### A search among crystals of space group P6_3/mmc for a prescribed mean nearest-neighbour distance

Among 12 crystals of space group P6_3/mmc, a crystal is sought whose mean nearest-neighbour distance equals 2.58 Å to within 0.03 Å. Candidates are calculated one after the other with PBEsol in VASP. The known mean atomic masses of the candidates are listed in the table below.

```
candidate  mean atomic mass (u)
MnIr3                       158
Zr2InN                       78
CsScBr3                      84
Sb2CS                        72
Pt2Si3                       95
Gd2In                       143
AlInSe3                      76
NaTaO2                       59
InAgO2                       64
KTaO2                        63
LiTaO2                       55
MnInO3                       44
```

For crystals of space group P6_3/mmc, earlier results indicate that the mean nearest-neighbour distance is mostly larger where the mean atomic mass is higher. The choice of the next candidate follows this.

For CsScBr3, the first candidate, the calculated mean nearest-neighbour distance is 2.93 Å. The result lies above the target. Moving to a lower mean atomic mass, the next candidate is LiTaO2, at 55 u, and it gives 2.11 Å. A straight line through the last two results puts the target at a mean atomic mass of about 72 u. Sb2CS comes nearest among those left, at 72 u. It gives 2.57 Å. This identifies the crystal sought, after three runs.